### Searching among crystals that contain oxygen for a target volume per atom

Among 10 crystals that contain oxygen, we look for a volume per atom of 13.47 Å³, within 0.30 Å³, by computing one candidate at a time with PBEsol in Quantum ESPRESSO.

The candidates and their known mean atomic mass are as follows.

| candidate | mean atomic mass (u) |
|---|---|
| YScHf2O7 (C2) | 54.80 |
| Ba2Zn3As2O2 (I4/mmm) | 72.52 |
| TaSbO4F2 (I-42m) | 50.59 |
| CsCuO (Cmcm) | 70.82 |
| MgGa2O4 (spinel) | 32.54 |
| InHgO2 (P6_3/mmc) | 86.85 |
| Y2TaNbO8 (C222) | 48.30 |
| Na2NbMn3O8 (R-3m) | 30.84 |
| HfTiO4 (I4_1md) | 48.39 |
| NaSr6LiIr2O12 (R32) | 51.46 |

Among crystals that contain oxygen, earlier results indicate that the mean atomic mass and the volume per atom mostly rise together, with a higher mean atomic mass pointing to a larger volume per atom. This guides the search.

The first candidate is InHgO2, whose volume per atom comes out at 15.70 Å³.

The value exceeds the target. We therefore choose Ba2Zn3As2O2, whose mean atomic mass is lower at 72.52 u, and obtain 18.68 Å³.

With Ba2Zn3As2O2, the value moves the wrong way, which shows that factors besides the mean atomic mass matter. We proceed with further candidates. A lower mean atomic mass should lower the result, so we calculate NaSr6LiIr2O12, with 51.46 u, and find 13.56 Å³.

This makes it the crystal sought, and the search stops here.